### Tuning the shortest interatomic distance of WC (P-6m2) by pressure

This section reports on a search for the pressure at which WC (P-6m2) attains a shortest interatomic distance of 2.152 Å, with a tolerance of 0.002 Å. All runs use r2SCAN in the unnamed plane-wave code. Calculations can be carried out only at the following settings: -2, -1, 0, 0.9, 2.1, 4.5, 9, 15, 22.5 and 30 GPa.

The initial run was made at 9 GPa and produced 2.184 Å. It is established that pressure usually brings the atoms closer together. Given that the value so far is too high, the next setting to examine is 30 GPa, and its result is 2.153 Å. The result is within the tolerance, so no further runs are required.